**Screening crystals that contain nitrogen by their effective electron mass**

Our goal is an effective electron mass of 0.133 mₑ, within 0.020 mₑ, and the candidates are 11 crystals that contain nitrogen. Each is calculated separately with PBE using SIESTA 5.4.2.

The minimum direct gap of every candidate is already known from earlier calculations, as the following table shows.

```
candidate      structure  minimum direct gap (eV)
HfNF        half-Heusler                    4.059
Y2Sc2GaN5           C2/m                    1.294
Y3AlGa2N6             Cm                    1.809
Sc2Ga3InN6          Amm2                    0.775
ScBiN2              C2/m                    0.865
AlGa2B3N6           P3m1                    2.813
SiGe5N8             R-3m                    1.782
YScGaN3             P3m1                    1.820
MgGeN2            P2_1/c                    2.130
ScInN2              Pmmn                    1.657
Si3N4              Fd-3m                    3.272
```

For crystals that contain nitrogen, earlier results suggest that the minimum direct gap and the effective electron mass tend to rise together: a larger minimum direct gap mostly comes with a larger effective electron mass. This guides the choice of candidates.

Our first calculation is for YScGaN3, and it returns an effective electron mass of 0.367 mₑ. That result is too high, so a crystal with a smaller minimum direct gap comes next: ScBiN2, whose minimum direct gap is 0.865 eV. It gives 0.425 mₑ. Contrary to the rule of thumb, ScBiN2 takes us further from the target. The minimum direct gap evidently does not decide everything, and we carry on. Because the last value is too high, the next candidate should have a smaller minimum direct gap. Sc2Ga3InN6, at 0.775 eV, is chosen and yields 0.126 mₑ. This is within the tolerance around the target of 0.133 mₑ, so the crystal sought has been found.